Calculations with PBE in Quantum ESPRESSO are used to find the pressure at which the volume per atom of ZrHfSnO6 (P3m1) equals 10.50 Å³ to within 0.03 Å³. Only the settings 0, 5, 10 and 15 GPa were available for the runs.

Starting at 0 GPa, the calculation gives 11.16 Å³. It is known that pressure lowers the volume per atom. With the present value too high, the next run therefore uses 10 GPa, which yields 10.71 Å³. The last two runs, joined by a straight line, place the target at about 14.7 GPa. At 15 GPa, the nearest setting to that, the result is 10.51 Å³. Here the tolerance is met, and the search stops after three runs in total.